Using Quantum ESPRESSO 7.5 with PBEsol, we search for the biaxial strain in the (001) plane that brings the volume per atom of BaSrHf2O6 (P4/mmm) to 14.028 Å³ within 0.020 Å³. No setting other than -1.5, -1, -0.5 and 0 % can be sampled.

At 0 %, the initial calculation yields 14.126 Å³. -0.5 % is chosen next because the value is too high and stretching a crystal usually gives it more volume. This run gives 14.017 Å³. The result is close enough to the target of 14.028 Å³, so no further runs are needed. Exactly 14.028 Å³ would follow at approximately -0.450 %, by interpolation between runs.